### Which of the films with (10-10) faces has the wanted surface energy

Among 12 films with (10-10) faces, which one has a surface energy of 2.869 J/m², within 0.100 J/m²? To answer this, we calculate the surface energy with PET-OMAD-S in UPET, one candidate after another. The table below gives the mean nearest-neighbour distance of each candidate, taken from earlier calculations.

| candidate | crystal structure | film | mean nearest-neighbour distance (Å) |
|---|---|---|---|
| AlGa2N3(10-10) | P-3m1 | 5.2 Å | 1.88 |
| RhTe2(10-10) | CdI2 type | 6.8 Å | 2.59 |
| TaNb3V2N6(10-10) | P-62m | 8.7 Å | 2.05 |
| Pd2Si(10-10) | P-62m | 11.2 Å | 2.42 |
| AlIn2P3(10-10) | P-3m1 | 13.2 Å | 2.52 |
| HgSe(10-10) | wurtzite | 7.5 Å | 2.58 |
| Sr5Mg(10-10) | R32 | 6.0 Å | 3.54 |
| TiNbC2(10-10) | R-3m | 3.6 Å | 2.05 |
| ZnHgSe2(10-10) | P6_3mc | 3.7 Å | 2.42 |
| PtSb(10-10) | NiAs type | 14.6 Å | 2.72 |
| Hf2CN(10-10) | P-3m1 | 10.9 Å | 2.24 |
| LiAuF6(10-10) | R-3 | 4.3 Å | 1.82 |

Earlier results for films with (10-10) faces show a pattern. Those with a larger mean nearest-neighbour distance mostly have a lower surface energy. This guides the choice of candidates.

A first calculation, for Hf2CN(10-10), gives a surface energy of 2.341 J/m². The result lies below the target. We therefore turn to a crystal with a smaller mean nearest-neighbour distance: TaNb3V2N6(10-10), at 2.05 Å. Its value is 2.772 J/m². This crystal meets the requirement, and the search ends.